Target: a maximum gap near the Fermi level of 1.235 eV, within 0.030 eV. The candidates are 10 iodine-doped crystals. We run r2SCAN+D3(BJ) calculations in VASP, one crystal after another. We already have changes in volume per atom for all candidates from earlier calculations. They are listed below.

| candidate | crystal structure | defect | change in volume (%) |
|---|---|---|---|
| WMoSe4 | Pmma | I-doped, cell of 24 atoms | 1.7 |
| Ga3InS4 | P3m1 | I-doped, cell of 32 atoms | 3.1 |
| Bi2Te3 | R-3m | I-doped, cell of 35 atoms | 1.0 |
| W3MoTe2Se6 | Pmm2 | I-doped, cell of 24 atoms | -0.4 |
| Hf2PtS6 | P-3m1 | I-doped, cell of 36 atoms | 2.1 |
| GeS2 | P4_2/nmc | I-doped, cell of 24 atoms | 5.7 |
| SnSeS | P2_1/m | I-doped, cell of 24 atoms | 3.7 |
| Mo2Se3S | P3m1 | I-doped, cell of 24 atoms | 1.7 |
| Se | P3_121 | I-doped, cell of 27 atoms | 2.2 |
| Mo2TeSeS2 | P3m1 | I-doped, cell of 24 atoms | -0.1 |

In earlier results for iodine-doped crystals, candidates whose change in volume per atom is larger mostly have a maximum gap near the Fermi level that is larger. We rely on this when choosing. First up is I-doped SnSeS, with a maximum gap near the Fermi level of 0.963 eV. Since the value is too low, we look for a larger change in volume per atom. I-doped GeS2 has 5.7 %. It gives 1.241 eV. This crystal meets the target of 1.235 eV within the tolerance. We stop here, after two runs.